Search among crystals that contain oxygen for a specified refractive index

Using the unnamed code with r2SCAN, the refractive index is calculated for candidates from 11 crystals that contain oxygen, one at a time, until one reaches 1.90 within 0.03.

The band gap of each candidate is known from earlier calculations and is listed below.

```
candidate	band gap (eV)
Mg2Zn2SiSnO8 (Imm2)	2.62
SnO2 (C222_1)	2.81
Hf2SiSnO8 (I-4m2)	4.20
TaNbIn2O8 (P2)	3.93
Si2GeSnO8 (P1)	3.92
KNbO3 (R-3)	4.42
Pb2SO5 (C2/m)	3.61
HfTiO4 (P4/mmm)	1.71
Mg2TaAlO6 (Fm-3m)	2.47
V2MoO8 (Cmm2)	1.27
YIn2Cu3O6 (C2/m)	1.37
```

In earlier work on crystals that contain oxygen, those with a larger band gap were mostly found to have a lower refractive index. Candidates are picked with this in mind.

Si2GeSnO8 is taken first, and its refractive index is 1.61. The value falls short of the target, so the next candidate should have a smaller band gap. SnO2, at 2.81 eV, gives 1.65. With the value below the target, a candidate with a smaller band gap is needed, and HfTiO4 (1.71 eV) gives 2.62. Linear estimate from the last two results: band gap about 2.53 eV. Closest remaining candidate: Mg2TaAlO6, at 2.47 eV. Result: 1.99. A straight line through the two most recent results gives an estimated band gap of 2.58 eV for the target. Mg2Zn2SiSnO8, whose band gap of 2.62 eV is the nearest available, gives 1.90. This crystal is therefore the one being looked for.